# Finding the right density among crystals that contain tellurium

We looked among 11 crystals that contain tellurium for one whose density came to 6.49 g/cm³, within 0.10 g/cm³, calculating one candidate after another with PET-OMAD-S in UPET. The known mean atomic mass of the candidates is shown in the following table.

```
candidate	structure	mean atomic mass (u)
ScAuTeS	Pmm2	100
Zn3Te2Se	P3m1	88
AuSbTeSe	R3m	131
GeSn2Te2Se	P-3m1	107
Pb3TeSe2	C2/c	151
ZnInSbTe	R3m	107
Zr5Te4	I4/m	107
Na5AgTe3	P-62m	67
KAuTe	P6_3/mmc	121
NaAg2BiTe4	I-42m	120
La2BeSb2Te	P-6m2	110
```

The choice of candidates drew on a pattern seen earlier in crystals that contain tellurium: where the mean atomic mass was higher, the density was mostly higher as well.

1. First came Pb3TeSe2, and its density turned out to be 8.35 g/cm³.
2. That was too high, so the next candidate had a lower mean atomic mass: KAuTe, with 121 u. It gave 6.54 g/cm³.

That was close enough to 6.49 g/cm³, so this crystal was the one the search had been looking for. It took two runs.